**Searching among crystals of space group F-43m that contain platinum for a target Fermi velocity**

Which of 10 crystals of space group F-43m that contain platinum has a Fermi velocity of 6.36 ×10⁵ m/s, within 0.20 ×10⁵ m/s? To answer this, the Fermi velocity was calculated one candidate at a time using PBEsol in FLEUR. These calculations start from crystal structures which had been relaxed with PBE beforehand.

Each candidate is listed below together with its mean atomic mass, which was known in advance.

| candidate | mean atomic mass (u) |
|---|---|
| Li2PtSb | 82.68 |
| GaNiCuPt | 96.76 |
| GdZnHgPt | 154.57 |
| GaNiPtRe | 127.43 |
| AlNiCuPt | 86.08 |
| Li2InPt | 80.95 |
| FeCoPt2 | 126.23 |
| GaFeNiPt | 94.84 |
| Li2GaPt | 69.67 |
| Li2CdPt | 80.34 |

The choice of candidates was guided by earlier results for crystals of space group F-43m that contain platinum, which show that those with a higher mean atomic mass mostly have a lower Fermi velocity.

I started with Li2GaPt, and its Fermi velocity comes out as 8.52 ×10⁵ m/s. As this is too high, a crystal with a higher mean atomic mass was needed, so GaFeNiPt (mean atomic mass of 94.84 u) came next and gave 2.82 ×10⁵ m/s. Drawing a straight line through the last two results, the target would be reached at a mean atomic mass of about 79.21 u, so the nearest remaining candidate, Li2CdPt (80.34 u), was calculated next and gives 7.62 ×10⁵ m/s. From a linear estimate based on the last two results, the target lies at a mean atomic mass of about 84.15 u. I therefore chose Li2PtSb, the nearest remaining candidate with 82.68 u, which gives 8.08 ×10⁵ m/s. Contrary to the rule of thumb, the result for Li2PtSb went away from the target, showing that the mean atomic mass is not all that counts, and so the search carries on. Since the result is too high, I chose a crystal with a higher mean atomic mass next, namely AlNiCuPt (86.08 u), and it gives 6.33 ×10⁵ m/s. Since this result lies within the tolerance, this crystal is the one being looked for, and the search was complete after five runs.